What biaxial strain in the (010) plane puts the volume per atom of Cu3Ag9Sn4 (Pm) at 18.03 Å³? Within 0.03 Å³ is good enough. We try settings one by one with SevenNet-0 in SevenNet 0.13.0. We can't pick any setting we like. We can run at -4.5, -3, -1.5 and 0 %, and only there.

Start with 0 %. It comes out at 18.23 Å³. Right now we are too high. Here is the physics: stretching a crystal usually gives it more volume. That points to −1.5 %. The result is 18.08 Å³.

Still short of the target. We go further, to −3 %. There it's 17.95 Å³. Look at −3 % and −1.5 %. They are next to each other, and 18.03 Å³ lies between their results. But neither is within the tolerance. −1.5 % is closer, with 18.08 Å³. If we join the two results with a straight line, we reach 18.03 Å³ at roughly −2.1 %.